Which biaxial strain in the (001) plane gives WMoTe4 (P2_1/m) a volume per atom of 26.69 Å³ within 0.05 Å³? Runs with rVV10 in the unnamed plane-wave code answer this. Only the settings -2.4, -1.2, 0, +1.2 and +2.4 % are available for runs.

First run at 0 % gives 26.92 Å³. It is known that stretching a crystal usually gives it more volume. With the value too high, this favours -2.4 %, which gives 26.33 Å³.

By a straight line through the last two runs, the target lies at about -0.9 %. Run at -1.2 %, the nearest available: 26.72 Å³. The search is complete after three runs, as this result lies within tolerance.